The search covers 11 crystals of the Cu3Au type. Goal: a longitudinal speed of sound of 2.904 km/s, within 0.100 km/s. Each candidate is run separately with MACE-MPA-0 in MACE. Earlier calculations give the volume per atom of each candidate:

| candidate | volume per atom (Å³) |
|---|---|
| PdPt3 | 15.538 |
| Li3Hg | 17.686 |
| TaRh3 | 14.865 |
| ScNi3 | 12.788 |
| MgIn3 | 25.135 |
| NbRh3 | 14.955 |
| Al3Ni | 13.785 |
| Pd3Pt | 15.422 |
| FePt3 | 14.955 |
| CoCu3 | 11.716 |
| VRh3 | 13.931 |

For crystals of the Cu3Au type, a larger volume per atom has mostly come with a lower longitudinal speed of sound in earlier results, and the choice uses this.

Starting with CoCu3 gives 4.948 km/s. Above target, so Li3Hg is chosen for its larger volume per atom of 17.686 Å³. It yields 2.947 km/s. Done in two runs: this crystal is the one that was looked for.